**A band gap to order: choosing from films that contain oxygen**

Using PBE in GPAW 26.7.0, I searched 11 films that contain oxygen for a band gap of 3.21 eV, within 0.10 eV, one calculation at a time.

Here is the mean nearest-neighbour distance of each candidate, as found in earlier calculations.

```
candidate      crystal structure                     film  mean nearest-neighbour distance (Å)
ZnO(11-20)              wurtzite                    9.9 Å                               1.9468
CsNa2BO3(100)               Pmmn                    5.9 Å                               1.8459
NaCoO2(11-20)           P6_3/mmc                    5.9 Å                               1.9572
GeO2(0001)                P3_121                   13.4 Å                               1.7732
SnO2(100)                 rutile                    9.7 Å                               2.0513
MgSiO3(11-20)                R3c                    4.9 Å                               1.7907
TiO2(001)                   Pnma                   18.1 Å                               1.8524
MnFeO2(001)             I4_1/amd                    6.7 Å                               2.1525
Sr2MnO4(001)                   –  12 Å, Sr at the surface                               2.1124
ZrHfO4(100)                 Cmmm                    6.9 Å                               2.0041
GeSnO4(100)                I-4m2                    7.8 Å                               1.9106
```

In earlier results for films that contain oxygen, a larger mean nearest-neighbour distance is mostly paired with a smaller band gap. I used that pattern to decide which candidate to try.

I began with NaCoO2(11-20) and got 0.00 eV. Falling short of the target, I turned to a crystal with a smaller mean nearest-neighbour distance, MgSiO3(11-20) at 1.7907 Å. It gives 3.20 eV. This crystal fits the target of 3.21 eV, and I stopped there after two runs.